We seek the biaxial strain in the (0001) plane that brings the mean nearest-neighbour distance of WMoTe2Se2 (P3m1) to 2.6171 Å, within 0.0010 Å, using r2SCAN+rVV10 calculations in the unnamed plane-wave code. Given: calculations can be carried out at 0, +0.75, +1.5 and +2.25 % and at no intermediate or further setting.

Run 1 (+2.25 %): 2.6301 Å. Result so far: too high. Known relation: stretching a crystal usually moves its atoms apart. Next setting accordingly: +0.75 %. Value: 2.6191 Å. Right direction, too short. Next run at 0 %: 2.6143 Å. The available settings do not reach 2.6171 Å within the tolerance. The bracketing neighbours are 0 % and +0.75 %, and the closer of the two is +0.75 %, with 2.6191 Å. Joining the two results by a straight line, the target corresponds to about +0.44 %.

Table of runs, in the order performed:

| strain (%) | mean nearest-neighbour distance (Å) |
|---|---|
| 2.25 | 2.6301 |
| 0.75 | 2.6191 |
| 0 | 2.6143 |